Screening crystals of space group I-4m2 that contain sulfur for a target density

I want to find, among 13 crystals of space group I-4m2 that contain sulfur, one with a density of 5.123 g/cm³, within 0.200 g/cm³. I compute the candidates one after another with PBEsol in VASP. I use the known mean atomic mass of each candidate, given in this table:

```
candidate   mean atomic mass (u)
Zn3TeS2                       65
KMnAuS2                       71
Be2Cd3Se4S                    70
KMnCuS2                       44
Zn8Te4Se3S                    81
MgCd2S3                       58
KMnAgS2                       53
Be2Hg3Se4S                    97
Mg3Se2S                       44
CdHg4S5                      108
Hg2PbSeS2                    125
Hg5Se4S                      135
Hg5TeS4                      126
```

I guide the choice by a trend seen in earlier results for crystals of space group I-4m2 that contain sulfur: those with a higher mean atomic mass mostly have a higher density.

Run 1: Be2Hg3Se4S, with a density of 7.014 g/cm³. The last value is too high. I continue with MgCd2S3, whose mean atomic mass of 58 u is lower, and get 3.981 g/cm³. I estimate with a straight line through the last two results that the target lies at a mean atomic mass of about 73 u. The nearest remaining candidate, KMnAuS2 (71 u), gives 5.465 g/cm³. From a straight line through the previous two points, I expect the target at a mean atomic mass of roughly 68 u. I calculate Be2Cd3Se4S (70 u), the nearest one left, and obtain 5.179 g/cm³. This is the crystal sought. The search is complete.